Search over pressure for a given lattice parameter b in Al3Cu3Ag2 (C2/m)

The aim is to find the pressure at which the lattice parameter b of Al3Cu3Ag2 (C2/m) comes to 4.4565 Å, within 0.0040 Å, using r2SCAN calculations in VASP. The accessible settings are limited to 0, 2, 4 and 6 GPa, and no intermediate values can be run.

The first run, at 0 GPa, gives 4.5113 Å. Because pressure usually shortens the lattice parameters, a value that is too high indicates which side to search next. The choice is 2 GPa, giving 4.4835 Å. From a linear estimate through the last two runs, the target lies near 3.9 GPa. The run at 4 GPa, the closest available, gives 4.4572 Å. This is within the tolerance of the target, and the search ends.